Here is the search for a density of 3.39 g/cm³, within 0.20 g/cm³, among 11 crystals of space group P4/mmm that contain chlorine. Each candidate was calculated in turn with PBE in VASP.

Each candidate's mean atomic mass was known in advance:

```
candidate    mean atomic mass (u)
YPdCl5                      53.23
CaAlBrCl3                   42.22
RbHfCl5                     63.03
Si5Cl                       29.31
Na2Cl3                      30.47
SrBeCl4                     39.74
WCl2F2                      58.55
Hg3PdBr3Cl2                113.20
PrWCl2                      98.91
NbCrCl                      60.12
Ca3Cl2                      38.23
```

To choose, I relied on what earlier results show for crystals of space group P4/mmm that contain chlorine: where the mean atomic mass is higher, the density is mostly higher too.

Starting with CaAlBrCl3, I got a density of 1.82 g/cm³. To bring the value up, I chose RbHfCl5, with a higher mean atomic mass of 63.03 u, and it gave 4.23 g/cm³. Going by a straight line through the last two results, a mean atomic mass of about 55.78 u should hit the target. That made YPdCl5, with 53.23 u, the next choice, and it gave 3.48 g/cm³. That matches the target of 3.39 g/cm³, so the search among the crystals ended here after three runs.